**Finding the strain along [110] under uniaxial stress at which C (diamond) reaches a target band gap**

Question: at which strain along [110] under uniaxial stress does the band gap of C (diamond) reach 4.03 eV, within 0.01 eV? Calculations with PBEsol in Quantum ESPRESSO answer it. Runs are possible only at -2.4, -1.6, -0.8 and 0 %.

Starting at 0 %, the calculation returns 4.06 eV. The opening run takes an extreme setting. Its value comes out too high, so only the settings on one side stay in play. Next is -0.8 %, which gives 3.99 eV. -0.8 % and 0 % sit next to each other in the list of settings. Their results enclose 4.03 eV, but each misses it by more than the tolerance. The search stops here with 0 % as the closest, at 4.06 eV. A straight line between the two points crosses the target near -0.34 %.